For 12 crystals that contain lithium, the band gap is computed one by one with WC using Quantum ESPRESSO, until a value of 4.79 eV within 0.20 eV is found. The following table gives the mean atomic mass, already known, for every candidate.

```
candidate     structure  mean atomic mass (u)
LiMgAuSn          F-43m                 86.73
LiY2Pt          Heusler                 94.96
Li2S       antifluorite                 15.31
LiMgPtSn          F-43m                 86.26
KLiCdTe2          I-4m2                 82.73
LiF            wurtzite                 12.97
LiBiO3             R-3c                 52.78
LiTeH            Pmc2_1                 45.18
LiAl              Fd-3m                 16.96
Li3Au        Cu3Au type                 54.45
KLiMgTe2          I-4m2                 65.11
Li2Se      antifluorite                 30.95
```

In earlier results for crystals that contain lithium, the mean atomic mass and the band gap mostly change in opposite directions: a higher mean atomic mass is accompanied by a smaller band gap. The choice of candidates follows this trend.

The first candidate is LiAl, and its band gap comes out as 0.00 eV. Too low a value calls for a lower mean atomic mass, and LiF, with 12.97 u, is calculated next, yielding 7.58 eV. As the value lies above the target, Li2S is selected, having a higher mean atomic mass of 15.31 u. It gives 3.20 eV. On the basis of the results obtained and the rule by which the search was guided, the wanted crystal is expected to have a mean atomic mass between 12.97 u and 15.31 u. No untried candidate falls within this range, and the search is therefore closed without a match. The closest result, 3.20 eV, was obtained for Li2S.